**Setting the mean nearest-neighbour distance of Hf2Si3Ge (C2) by varying the share of Hf replaced by Zr**

The mean nearest-neighbour distance of Hf2Si3Ge (C2) depends on the share of Hf replaced by Zr. Runs with PBEsol in GPAW 26.7.0 are used to find where it comes to 2.644 Å, within 0.001 Å. Runs can only be done at 0, 25, 50, 75 and 100 %. Nothing in between is available.

A first run at 50 % gives a value of 2.653 Å. This is too high, and a single run does not show which way to go. A second run at 75 % gives 2.656 Å. The value moved away from the target. Turning to the other side, at 25 %, gives 2.648 Å. Not far enough yet, so the search moves on to 0 %, which gives 2.644 Å. This meets the tolerance, which ends the search after four runs.